# Mean nearest-neighbour distance of Si3Ge3SnC (Cm) as a function of strain along [010] under uniaxial stress

For Si3Ge3SnC (Cm), the mean nearest-neighbour distance depends on strain along [010] under uniaxial stress. Which value gives 2.2266 Å, within 0.0006 Å? PBE calculations in SIESTA decide. We may pick from -1.5, -0.75, 0, +0.75 and +1.5 %. No other setting can be run.

We start at 0 %. The result is 2.2297 Å. Our value is too high. Because stretching a crystal usually moves its atoms apart, the search moves toward -0.75 %. That run gives 2.2268 Å. That is close enough to 2.2266 Å. The search stops after two runs.